Which biaxial strain in the (001) plane gives Pd4Si3Ge (Pm) the density we want

Take Pd4Si3Ge (Pm). Which biaxial strain in the (001) plane gives it a density of 7.61 g/cm³, to within 0.01 g/cm³? We'll find out by running PBE in CP2K. Runs are possible at 0, +1.2, +2.4 and +3.6 %. That's the full list.

First run: 0 %. Result: 7.79 g/cm³.

Right now we are too high. Here is the physics: stretching a crystal usually lowers its density. That points to +2.4 %. The result is 7.61 g/cm³. This one is within the tolerance. So we are finished. It took two runs.